Here I looked for the pressure that gives TiNbRu2 (Heusler) a volume per atom of 14.448 Å³, allowing a deviation of 0.050 Å³. All runs used r2SCAN in GPAW. Keep in mind that we can only run the calculations at 0, 5, 10 and 15 GPa, so the answer has to be one of those settings.

Starting at 0 GPa, the value is 15.150 Å³. The current result is too high, and pressure lowers the volume per atom. Putting those two together, the next setting to try was 5 GPa. It gave 14.850 Å³. If the value changed linearly, the target would be reached near 11.7 GPa. So the next run is at 10 GPa, the nearest setting available, giving 14.578 Å³. The value moved toward the target, though not far enough. Going further, to 15 GPa, gives 14.330 Å³. Neither 10 GPa nor 15 GPa gives a value within the tolerance, although the target of 14.448 Å³ lies between their results and they are adjacent settings. The closest is 15 GPa, with 14.330 Å³. A linear estimate places the target at about 12.6 GPa.